Screening crystals of four elements for a wanted band gap

Search over 8 crystals of four elements for a band gap of 1.61 eV within 0.10 eV. Method: LDA in SIESTA, one candidate per run. All structures had been relaxed with PBE first. Known mean atomic mass of each candidate:

```json
[
  {"candidate": "ScZnAlPd", "structure": "F-43m", "mean atomic mass (u)": 61},
  {"candidate": "Cs2GePbI6", "structure": "P4/mmm", "mean atomic mass (u)": 131},
  {"candidate": "MgZnAl4O8", "structure": "F-43m", "mean atomic mass (u)": 23},
  {"candidate": "Rb2SrPbBr6", "structure": "P2_1/c", "mean atomic mass (u)": 95},
  {"candidate": "SrHfAl2O6", "structure": "Imm2", "mean atomic mass (u)": 42},
  {"candidate": "ZrTiGe2O6", "structure": "P4/mmm", "mean atomic mass (u)": 38},
  {"candidate": "CaSc2SnO6", "structure": "R3", "mean atomic mass (u)": 34},
  {"candidate": "Pb6Te2SeS3", "structure": "P2/m", "mean atomic mass (u)": 139}
]
```

Guide: for crystals of four elements, earlier results show a smaller band gap mostly where the mean atomic mass is higher.

The first candidate is MgZnAl4O8, with a band gap of 4.36 eV. Too high, hence Rb2SrPbBr6, with mean atomic mass 95 u, which is higher. It gives 2.50 eV. A linear estimate places the target near a mean atomic mass of 129 u. Of the remaining candidates, Cs2GePbI6 (131 u) is closest and yields 0.82 eV. Result: none found. The results so far and the search rule place the wanted mean atomic mass between 95 u and 131 u, but no untried candidate lies in that range. Closest: Cs2GePbI6, with 0.82 eV.